The aim is to find, among 16 films with (010) faces that contain oxygen, a crystal whose ionisation energy is 4.031 eV within 0.200 eV. Each candidate is calculated in turn with PBEsol in Quantum ESPRESSO. The mean nearest-neighbour distance of each candidate is known from earlier calculations. The values are listed below.

| candidate | crystal structure | film | mean nearest-neighbour distance (Å) |
|---|---|---|---|
| V2SO4(010) | – | 12 Å, S at the surface | 1.742 |
| Bi2O3(010) | P2_1/c | 16.2 Å | 2.152 |
| HfTiO4(010) | P2_1/m | 5.8 Å | 1.850 |
| TiO2(010) | Pnma | 5.6 Å | 1.807 |
| YScO3(010) | P2_1/m | 3.7 Å | 2.038 |
| Sr2CuO3(010) | Immm | 7.8 Å | 2.081 |
| TaNbO5(010) | Cm | 7.7 Å | 1.868 |
| Mg3ZnO4(010) | C2/m | 7.5 Å | 2.028 |
| Li2TaNbO6(010) | Amm2 | 6.6 Å | 1.866 |
| Al2SiGeO7(010) | Cm | 11.8 Å | 1.716 |
| La2S2O(010) | Pnma | 8.1 Å | 2.488 |
| Li2AlGaO4(010) | C2/m | 4.3 Å | 1.867 |
| BaHfAg2O4(010) | C2/m | 5.1 Å | 2.064 |
| Sr2PdO3(010) | Immm | 7.9 Å | 2.152 |
| HfO2(010) | P2_1/c | 7.7 Å | 2.008 |
| KY2AgO4(010) | C2/m | 6.8 Å | 2.128 |

Among films with (010) faces that contain oxygen, a larger mean nearest-neighbour distance mostly goes with a lower ionisation energy. This is known from earlier results. We use it to choose the next candidate. Candidate 1 is Al2SiGeO7(010). Its ionisation energy is 7.135 eV. The result is above the target. A larger mean nearest-neighbour distance is chosen next: Sr2CuO3(010), with 2.081 Å, which gives 3.600 eV. A straight line through the last two results puts the target at a mean nearest-neighbour distance of about 2.036 Å. Of the remaining candidates, YScO3(010) comes nearest, with 2.038 Å. It gives 5.330 eV. Too high a result calls for a larger mean nearest-neighbour distance. The candidate BaHfAg2O4(010), at 2.064 Å, gives 4.042 eV. The result agrees with the target of 4.031 eV within the tolerance. This crystal is the one looked for.